Tuning the uniaxial stress of CdSnSe2 (P4/mmm): a search over strain along [001] under uniaxial stress

Runs with PET-OMAD-S in UPET are used to determine the strain along [001] under uniaxial stress at which CdSnSe2 (P4/mmm) has a uniaxial stress of 2.051 GPa, within 0.300 GPa. Calculations are available only at -2.4, -1.2, +1.2 and +2.4 %.

A first run at -2.4 % yields -3.120 GPa. At this stage the result is too low. It is known that more stretching needs more tensile stress, so the search moved to +1.2 %, which gave 1.203 GPa. A straight line through the last two runs reaches the target at about +1.9 %. The nearest available setting is +2.4 %, which gives 2.247 GPa. This meets the target within the tolerance, so the search is complete after three runs.